Search among crystals that contain boron for a target minimum direct gap

Sought: a crystal among 11 crystals that contain boron whose minimum direct gap is 4.2 eV, within 0.1 eV. The minimum direct gap is obtained with r2SCAN in GPAW, for one candidate at a time. The crystal structures had been relaxed with r2SCAN+D3(BJ) before these calculations.

For all candidates, the mean atomic mass is known beforehand. The values are listed below.

| candidate | mean atomic mass (u) |
|---|---|
| AlB3N4 (Imm2) | 14.4 |
| AlB3P4 (Imm2) | 22.9 |
| GaBN2 (Pmm2) | 27.1 |
| AlBN2 (Pmm2) | 16.5 |
| InBN2 (Pmm2) | 38.4 |
| AlGa3B2N6 (Cm) | 28.5 |
| B4PN3 (R-3m) | 14.5 |
| AlB3As4 (Imm2) | 44.9 |
| AlGaBN3 (Cm) | 24.9 |
| AlB6N7 (Fmm2) | 13.6 |
| AlB7P8 (Pmm2) | 21.9 |

Among crystals that contain boron, a higher mean atomic mass has mostly been found together with a smaller minimum direct gap in earlier results, and the selection was guided accordingly.

1. The calculation for the first candidate, AlB3P4, yields 1.2 eV.
2. The last value lies below the target. Moving to a lower mean atomic mass, AlB6N7 (13.6 u) is calculated, and 4.2 eV is obtained.

The target of 4.2 eV is matched within the tolerance by this crystal, and the search was closed after two runs.